We search for the biaxial strain in the (0001) plane at which the band gap of ZrHfSe2S2 (P3m1) reaches 0.415 eV within 0.020 eV, using LDA calculations in FLEUR. All calculations use structures that we first relax with PBE+D3(BJ). The available settings are limited to -1.2, 0, +1.2 and +2.4 %.

At 0 %, the first calculation yields 0.335 eV.

Since one run alone does not reveal the direction and the value is too low, we try +2.4 % next and obtain 0.456 eV.

A straight line through the last two runs reaches the target at about +1.6 %. The nearest available setting is +1.2 %, which gives 0.408 eV.

This value is within the tolerance, which ends the search.

The table below lists all runs described above in the order in which we performed them.

| strain (%) | band gap (eV) |
|---|---|
| 0 | 0.335 |
| 2.4 | 0.456 |
| 1.2 | 0.408 |